This memo describes a search for the share of S replaced by Te at which W2MoSe2S4 (single layer) has a mean nearest-neighbour distance of 2.43 Å, with a tolerance of 0.01 Å. The calculations use r2SCAN in VASP 6.6.1. Only the following settings can be evaluated: 0, 25, 50, 75 and 100 %.

The starting point is 75 %. The result there is 2.55 Å.

This is above the target. As a single run does not show in which direction to move, a second run is made at 50 %. It gives 2.50 Å.

Using a linear estimate from the last two runs, the target lies at about 15 %. The nearest available setting, 25 %, gives 2.47 Å.

The previous step moved toward the target without reaching it. A run further on, at 0 %, yields 2.43 Å.

This is within the tolerance of the target, and the search ends.